**Screening aluminium-doped crystals for a target substitution energy**

Which of 10 aluminium-doped crystals reaches a substitution energy of 0.400 eV, within 0.050 eV? Candidates are calculated one after another with PBE in GPAW 26.7.0.

The table lists the change in volume per atom of every candidate, taken from earlier calculations.

| candidate | crystal structure | defect | change in volume (%) |
|---|---|---|---|
| SiGe2Sn | P3m1 | Al-doped, cell of 32 atoms | -1.61 |
| SiC | I-4m2 | Al-doped, +0.5% biaxial strain in the (001) plane, cell of 32 atoms | 0.57 |
| CaZn2As2 | P-3m1 | Al-doped, cell of 30 atoms | 1.05 |
| Zn5Te3Se2 | R3m | Al-doped, cell of 30 atoms | 1.47 |
| ZnCd2S3 | P3m1 | Al-doped, cell of 24 atoms | 1.69 |
| VGe3 | Pm-3n | Al-doped, cell of 32 atoms | -0.40 |
| Si3Ge5 | P3m1 | Al-doped, cell of 32 atoms | 0.25 |
| Si9Ge7 | P3m1 | Al-doped, cell of 48 atoms | 0.50 |
| Si7Ge3 | Cm | Al-doped, cell of 30 atoms | 0.42 |
| GaIn2SbAs2 | P3m1 | Al-doped, cell of 24 atoms | -0.03 |

For aluminium-doped crystals, earlier results link a larger change in volume per atom to a higher substitution energy in most cases. This trend guides which candidate comes next.

First run: Al-doped GaIn2SbAs2, giving -0.078 eV. Al-doped SiC follows, chosen for its larger change in volume per atom of 0.57 %. Result: 1.623 eV. The last two results, joined by a straight line, point to a change in volume per atom of about 0.14 %. Next is Al-doped Si3Ge5 (0.25 %): 0.371 eV. This is close enough to 0.400 eV. The crystal sought has been found after three runs.